**Screening crystals that contain hafnium by minimum direct gap**

The aim is to find, among 8 crystals that contain hafnium, a crystal whose minimum direct gap comes to 4.4 eV within 0.1 eV. The minimum direct gap of one candidate at a time is calculated with MGGAC in VASP 6.6.1. Structural relaxation was done in a separate, earlier step with r2SCAN, and the values here were computed on the resulting structures.

Each candidate's mean atomic mass was already known, and these values are collected below.

| candidate | structure | mean atomic mass (u) |
|---|---|---|
| HfPbO3 | P6_3/mmc | 87 |
| MgHfN2 | R-3m | 58 |
| HfSnPb2O6 | P4/mmm | 81 |
| ZrHfPb2O6 | P4/mmm | 78 |
| HfSiO4 | I4_1/amd | 45 |
| HfTiPb2O6 | P4/mmm | 74 |
| CaHfO3 | P6_3/mmc | 53 |
| HfZn2SiO6 | R3 | 43 |

For crystals that contain hafnium, earlier results show that the mean atomic mass and the minimum direct gap mostly move in opposite directions, with a higher mean atomic mass usually meaning a smaller minimum direct gap. This pattern guided which candidates were tried.

For HfSnPb2O6, the first crystal tried, the result is 3.0 eV.

Since the value lies below the target, the search moves to a lower mean atomic mass and takes MgHfN2 (58 u), which yields 3.1 eV.

Being below the target, this calls for a lower mean atomic mass. The next candidate is therefore HfZn2SiO6, whose mean atomic mass of 43 u leads to 4.4 eV.

This crystal is the one that was looked for, and the search stopped here.